For SnSe2 (CdI2 type), a band gap of 0.76 eV is targeted, with a tolerance of 0.01 eV. The number of layers is varied, and each setting is calculated with PBE+D3 in PySCF. The geometries used here come from an earlier relaxation with PBE+D3(BJ). Each calculation must use one of the settings 1, 2, 3 and 5 layers. Settings outside this list are not available.

At 5 layers, the result is 0.48 eV. The first run was made at an extreme setting. Its result was too low. This left only the settings on one side as candidates. The next choice was 2 layers, which gave 0.65 eV. The target has not yet been reached in this direction. Continuing to 1 layer gives 0.76 eV. The result meets the target of 0.76 eV within the tolerance. No further run is needed, and the search ends after three runs.